# Crystals of four elements: selection by band gap

Target: band gap of 0.80 eV, tolerance 0.06 eV, among 8 crystals of four elements. Band gap is computed per candidate, using TPSS in VASP. All structures were relaxed with rVV10 before these calculations. The table lists the known mean atomic mass of each candidate.

| candidate | structure | mean atomic mass (u) |
|---|---|---|
| NbPb2BiO6 | Pmm2 | 81.23 |
| Al4B4PN7 | Pm | 17.51 |
| Al5GaAsN5 | P3m1 | 29.13 |
| NbPb2SbO6 | Pmm2 | 72.51 |
| Al4B4AsN7 | Pm | 20.26 |
| Al5InAsN5 | P3m1 | 32.89 |
| LaNbPb2O6 | Pmm2 | 74.22 |
| GeSb2Te2S2 | R3m | 90.78 |

Earlier results for crystals of four elements show that a higher mean atomic mass mostly comes with a larger band gap. This guides the choice of candidate.

1. First candidate: Al4B4PN7. Band gap: 0.30 eV.
2. The result is below target, so Al5InAsN5, with a higher mean atomic mass of 32.89 u, is next. It gives 0.00 eV.
3. Al5InAsN5 goes the wrong way. Mean atomic mass alone does not decide the outcome. Result too low. Next candidate NbPb2SbO6, mean atomic mass 72.51 u, higher than before. Result 0.77 eV.

Target met. This crystal ends the search after three runs.